This search targets a distance to the site's neighbours of 2.0391 Å, within 0.0030 Å, for InAlN2 (R3m), varying the share of N replaced by C. All runs use PBEsol in VASP. Runs can be performed at 0, 7.14, 12.5 and 25 %, and at no other setting.

Starting at 7.14 %, the calculation returns 2.0440 Å.

The value is too high. One run does not indicate the direction, so a second run follows at 0 %, giving 2.0315 Å.

The target of 2.0391 Å falls between the results for 0 % and 7.14 %, which are neighbouring settings. Both results miss it by more than the tolerance. The nearest is 7.14 %, which gives 2.0440 Å. On a straight line between the two, the target corresponds to roughly 4.3 %.